Finding the strain along [100] under uniaxial stress that gives WMoO6 (P4mm) a target mean nearest-neighbour distance

At which strain along [100] under uniaxial stress does the mean nearest-neighbour distance of WMoO6 (P4mm) reach 1.8204 Å, within 0.0008 Å? We answer this with PBE calculations in CP2K. Keep in mind that runs are possible only at -1.5, 0, +1.5 and +3 %.

We start at -1.5 % and obtain 1.8111 Å. The value so far is too low. Since stretching a crystal usually moves its atoms apart, the next run uses +1.5 %, which gives 1.8183 Å. A straight line through the last two runs reaches the target at about +2.4 %. The nearest setting available is +3 %, and it gives 1.8221 Å. The settings +1.5 % and +3 % are neighbours, and 1.8204 Å lies between their results. Since neither is close enough, we report +3 % as the nearest, with 1.8221 Å. A straight line between the two results would give 1.8204 Å at about +2.3 %.